Among 8 films that contain silver, a crystal with a surface energy of 0.316 J/m² within 0.040 J/m² is sought. The candidates are calculated one after another with r2SCAN+D3(BJ)-ATM in the unnamed plane-wave code. Values of the mean nearest-neighbour distance are available from earlier calculations for all candidates and are collected in the table below.

| candidate | crystal structure | film | mean nearest-neighbour distance (Å) |
|---|---|---|---|
| Ag2S3(010) | Fdd2 | 12.3 Å | 2.2314 |
| TiAl2Ag(110) | P4/mmm | 8.1 Å | 2.7590 |
| In2AgAsSe2(100) | I-4m2 | 6.4 Å | 2.5940 |
| Ag3AsS4(100) | Pmn2_1 | 7.7 Å | 2.2848 |
| InAgSe2(110) | I-42d | 10.7 Å | 2.5705 |
| AgSbS(100) | Pnma | 6.2 Å | 2.4384 |
| ZrZnAgC2(100) | I-4m2 | 8.1 Å | 2.0965 |
| Cu2Ag3(101) | P4/nmm | 11.2 Å | 2.6317 |

The choice of candidates was guided by earlier results for films that contain silver, according to which those with a larger mean nearest-neighbour distance mostly show a higher surface energy.

Calculation of AgSbS(100) as the first candidate yields 0.385 J/m².

The value is too high, and Ag3AsS4(100), having a smaller mean nearest-neighbour distance of 2.2848 Å, is therefore examined. It gives 0.418 J/m².

The result for Ag3AsS4(100) moved away from the target, contrary to the rule of thumb, so the mean nearest-neighbour distance alone does not decide the outcome. The search is nevertheless continued. To lower the result, a crystal with a smaller mean nearest-neighbour distance is selected: Ag2S3(010) (2.2314 Å). Its calculation yields 0.299 J/m².

The target of 0.316 J/m² is reached within the tolerance, and the search was completed after three runs with this crystal.